Selecting from films with (11-20) faces that contain arsenic by ionisation energy

Which of 12 films with (11-20) faces that contain arsenic has an ionisation energy of 5.243 eV, to within 0.040 eV? We calculate the ionisation energy with PBEsol in GPAW 26.7.0, one candidate at a time. Earlier calculations give the following values of band gap for the candidates.

```
candidate	crystal structure	film	band gap (eV)
Ga3AsP2(11-20)	P3m1	5.8 Å	0.3
Ga2BiAs(11-20)	R3m	8.5 Å	0.5
AlBAsN(11-20)	R3m	6.5 Å	1.1
In2AsN(11-20)	R3m	7.7 Å	0.3
AlIn2AsP2(11-20)	P3m1	4.1 Å	1.8
CaLiGaAs2(11-20)	P3m1	6.2 Å	0.7
SrZnCdAs2(11-20)	P3m1	6.5 Å	0.4
Zn2AsI(11-20)	P3m1	6.2 Å	1.8
Ga2InSbAs2(11-20)	P3m1	4.2 Å	1.3
Al2Ga2InAs5(11-20)	R3m	4.1 Å	1.7
ZnSiSbAs(11-20)	R3m	4.1 Å	0.9
In3AsP2(11-20)	P3m1	4.2 Å	1.6
```

We choose with a rule drawn from earlier results for films with (11-20) faces that contain arsenic: a larger band gap mostly means a higher ionisation energy. The first candidate is In2AsN(11-20), with an ionisation energy of 4.838 eV. The value is below the target, so we turn to a crystal with a larger band gap. For ZnSiSbAs(11-20), at 0.9 eV, the result is 5.233 eV. That matches 5.243 eV within the tolerance, so this crystal is the one sought, found after two runs.